For 9 crystals with the rock-salt structure, the task is to find one whose shear modulus equals 50.4 GPa within 7.0 GPa, by calculating the shear modulus of single candidates in VASP with r2SCAN+rVV10. Earlier calculations provide the volume per atom for every candidate, as shown below.

| candidate | volume per atom (Å³) |
|---|---|
| GeSe | 21.933 |
| CdO | 13.043 |
| EuTe | 34.232 |
| TiC | 10.113 |
| RbH | 26.370 |
| NiO | 9.113 |
| CsH | 31.306 |
| ScN | 11.387 |
| LiCl | 16.337 |

The choice of candidates is guided by earlier results for crystals with the rock-salt structure, in which a larger volume per atom mostly goes with a lower shear modulus.

1. A first calculation for ScN gave a shear modulus of 171.6 GPa.
2. Since the value was above the target, RbH was tried next, with a larger volume per atom of 26.370 Å³. The result was 9.0 GPa.
3. Joining the last two results by a straight line, the target corresponds to a volume per atom of approximately 22.555 Å³. The calculation for GeSe, the nearest remaining candidate at 21.933 Å³, gave 49.4 GPa.

This crystal reproduces 50.4 GPa within the tolerance and is therefore the one that was looked for.